We search 11 crystals of three elements for one with a maximum zone-centre phonon frequency without LO shift of 159 cm⁻¹ (to within 9 cm⁻¹), calculating candidates one by one with LDA in SIESTA. Earlier calculations give the volume per atom of each candidate, listed below.

```json
[
  {"candidate": "WMo3Te8 (Pmm2)", "volume per atom (Å³)": 24.2},
  {"candidate": "Al2NiCu (P4/mmm)", "volume per atom (Å³)": 11.9},
  {"candidate": "Ca3CS (Pm-3m)", "volume per atom (Å³)": 21.8},
  {"candidate": "Al4CoIr (P4/mmm)", "volume per atom (Å³)": 15.4},
  {"candidate": "Ca2BiI (P3m1)", "volume per atom (Å³)": 37.3},
  {"candidate": "MgHfF6 (R-3)", "volume per atom (Å³)": 15.0},
  {"candidate": "MgAgP (P-62m)", "volume per atom (Å³)": 16.8},
  {"candidate": "ZrCoP (half-Heusler)", "volume per atom (Å³)": 14.7},
  {"candidate": "TiSnS4 (C2/m)", "volume per atom (Å³)": 19.5},
  {"candidate": "Al2CoRu (P4/mmm)", "volume per atom (Å³)": 12.0},
  {"candidate": "Na2InPb (F-43m)", "volume per atom (Å³)": 25.6}
]
```

In earlier results for crystals of three elements, candidates with a larger volume per atom were mostly those with a lower maximum zone-centre phonon frequency without LO shift. This informs which one we try next.

1. Starting with Al4CoIr, we obtain a maximum zone-centre phonon frequency without LO shift of 432 cm⁻¹.
2. The value is above the target. The next candidate should have a larger volume per atom. Na2InPb has 25.6 Å³, and it gives 158 cm⁻¹.

This is the crystal we were after, which completes the search.